Matching a target minimum direct gap among crystals that contain bromine

The aim was to find which of 10 crystals that contain bromine had a minimum direct gap of 1.91 eV, within 0.20 eV. The minimum direct gap was calculated with HSE06 in VASP, one candidate at a time. The crystal structures had been relaxed beforehand with PBE. The candidates and their known values of mean atomic mass were as follows.

| candidate | structure | mean atomic mass (u) |
|---|---|---|
| KHgBr3 | R3c | 95.88 |
| CsRbGe2Br6 | P4/mmm | 84.31 |
| Na3BrCl2 | P-6m2 | 36.63 |
| Cs2LiInBr6 | Fm-3m | 86.70 |
| Cs2Pb2Br3Cl3 | P-4m2 | 102.63 |
| K2Au2I3Br3 | Fmm2 | 109.25 |
| Na6IBrO2 | P4/mmm | 37.67 |
| Li5Br4Cl | I4/mmm | 38.98 |
| K2PtBr6 | Fm-3m | 83.63 |
| Cu5Br4Cl | I4/mmm | 67.28 |

Among crystals that contain bromine, a higher mean atomic mass had mostly gone with a smaller minimum direct gap in earlier results, and the candidates were chosen accordingly. The search started with K2Au2I3Br3, for which the result was 0.91 eV. The result fell short of the target, and Cs2LiInBr6, whose mean atomic mass was 86.70 u, was chosen for its lower mean atomic mass. It gave 2.70 eV. From the last two results, a straight line gave a mean atomic mass of roughly 96.65 u for the target. KHgBr3, with 95.88 u, was nearest among those left and gave 1.07 eV. The search was stopped at this point. Judged by the results and by the rule behind the search, the crystal sought should have had a mean atomic mass from 86.70 u to 95.88 u. None of the untried candidates lay within these bounds. The closest value recorded, 2.70 eV, belonged to Cs2LiInBr6.